**Which biaxial strain in the (0001) plane puts the minimum direct gap of AlGa2N3 (P3m1) where I want it**

Goal: a minimum direct gap of 3.736 eV for AlGa2N3 (P3m1), within 0.009 eV, by tuning the biaxial strain in the (0001) plane. Calculations: HSE06@PBE in GPAW. All geometries come from an earlier relaxation with PBEsol. For this, I am restricted to runs at -1.5, -0.75, 0, +0.75 and +1.5 %.

The first run, at 0 %, gives 3.688 eV. Below target. One run is not enough to choose a direction, so next is -0.75 %, giving 3.730 eV. Close enough to 3.736 eV. Search done.